### Screening crystals of space group Cm that contain phosphorus for a target longitudinal speed of sound

Candidates: 9 crystals of space group Cm that contain phosphorus. Target longitudinal speed of sound 4.471 km/s ± 0.070 km/s. One calculation per candidate, PET-MAD-S 1.6, UPET 0.3.1.

Candidates with their mean nearest-neighbour distance, as calculated before:

| candidate | mean nearest-neighbour distance (Å) |
|---|---|
| In4BiSbP2 | 2.638 |
| Al4SbAsP2 | 2.425 |
| AlGa2In3P6 | 2.413 |
| In4SbAsP2 | 2.600 |
| Ga3In2P5 | 2.398 |
| AlGa5As3P3 | 2.387 |
| B4SbAsP2 | 2.006 |
| Ga4SbAsP2 | 2.409 |
| Ga6Sb3As2P | 2.480 |

Guide for the search: in earlier results for crystals of space group Cm that contain phosphorus, longitudinal speed of sound mostly falls as mean nearest-neighbour distance rises, a larger mean nearest-neighbour distance going with a lower longitudinal speed of sound.

First candidate: Al4SbAsP2. Longitudinal speed of sound: 5.986 km/s.

Above target, so larger mean nearest-neighbour distance next: In4BiSbP2, mean nearest-neighbour distance 2.638 Å, gives 3.670 km/s.

A line through the last two points gives mean nearest-neighbour distance near 2.564 Å. In4SbAsP2, at 2.600 Å, is nearest. Result 4.132 km/s.

This is too low, so the next candidate has a smaller mean nearest-neighbour distance: Ga6Sb3As2P, with 2.480 Å. It gives 4.460 km/s.

That meets the target of 4.471 km/s, so this crystal is the one looked for. Stopped after four runs.